## Reaching a target density in TiTaW (Imma) by varying the strain along [001] under uniaxial stress

The task is to find the strain along [001] under uniaxial stress that brings the density of TiTaW (Imma) to 13.361 g/cm³, within 0.006 g/cm³. Each run is a SevenNet-l3i5 calculation in SevenNet. Runs are available only at -3.6, -2.4, -1.2 and 0 %.

We begin at −1.2 %. The result is 13.397 g/cm³. At this point the value is too high. A known fact helps here: stretching a crystal usually lowers its density. It points the search toward 0 %. The value for 0 % is 13.357 g/cm³. This meets the target within the tolerance. The search took two runs. To hit exactly 13.361 g/cm³, interpolation suggests a setting of about −0.12 %.